Target: a minimum direct gap of 1.957 eV for InAlN2 (P3m1), with a tolerance of 0.020 eV. We vary the strain along [0001] under uniaxial stress and calculate each case with HSE06@PBE in GPAW 26.7.0. The atoms sit where a prior PBE relaxation put them. The settings we can actually compute are -1, 0, +1 and +2 %, and no others.

We start at 0 % and get 1.916 eV.

This is below the target, and one run is not enough to know which way to move. At +2 % the result is 1.728 eV.

That made it worse. Going the other way, to -1 %, gives 2.000 eV.

Between -1 % and 0 %, which are neighbours, the result passes through 1.957 eV. Still, neither run is within the tolerance. We report 0 % as the closest, at 1.916 eV. A straight line between the two points gives about -0.5 % for the target.